The aim is to find the biaxial strain in the (0001) plane at which the volume per atom of Zn2Cd2SeS3 (P3m1) reaches 22.924 Å³, within 0.020 Å³. This is determined by calculations with PBEsol in the unnamed code. Calculations are available only at the following settings: 0, +0.5, +1 and +1.5 %.

The first run, at 0 %, gives 22.650 Å³. The present value is too low. As stretching a crystal usually gives it more volume, the appropriate next setting is +0.5 %. The calculation at this setting gives 22.792 Å³. The straight line through the two latest results crosses the target at about +0.96 %. Accordingly, the next run is made at +1 %, the closest available setting. It gives 22.934 Å³. The run at +1 % gives 22.934 Å³, which satisfies the target of 22.924 Å³. The search is complete after three runs.